At what biaxial strain in the (0001) plane does the density of Sr2NCl (R-3m) come to 4.037 g/cm³, within a tolerance of 0.010 g/cm³? Calculations with PBE in GPAW are used to find out. Calculations for this entry are available only at -4.5, -3, -1.5 and 0 %.

The opening run is made at 0 % and comes out at 3.954 g/cm³. Given that stretching a crystal usually lowers its density, a result that is too low calls for a move toward -1.5 %. The run there gives 4.041 g/cm³. With this the result falls inside the tolerance, so no further runs are needed.